To find which of 13 crystals that contain germanium reaches an effective electron mass of 0.22 mₑ (within 0.01 mₑ), I ran PBE in SIESTA 5.4.2 on one candidate after another.

The table below lists the band gap of every candidate, as known from earlier calculations.

```
candidate    structure  band gap (eV)
Ge5SnN8             Pm           1.06
CsGeI3          P4/mbm           0.64
TiGe2SnO6       P4/mmm           1.34
SiGe3Sn2N8          Pm           1.19
ZrTiGe2O6        Fm-3m           1.59
Hf3Si2GeN8          Pm           2.09
Ge2SiN4             Pm           2.35
TiGe2O6             C2           3.93
Si3GeO8           Pmmm           3.14
NaGeNO          Pca2_1           2.75
HfGeO4           P-4m2           0.71
Si2GeSn3O12         P1           2.42
SiGe5N8           R-3m           1.78
```

In earlier results for crystals that contain germanium, the ones with a larger band gap mostly had a larger effective electron mass, which is what I used here.

The first run, on CsGeI3, gives 0.12 mₑ. To bring the value up, Ge5SnN8 is chosen for its larger band gap (1.06 eV). Result: 0.20 mₑ. A linear estimate from the last two results gives a band gap of roughly 1.17 eV, so I went with SiGe3Sn2N8 (1.19 eV), the closest left, and got 0.22 mₑ. This crystal is the one I was searching for.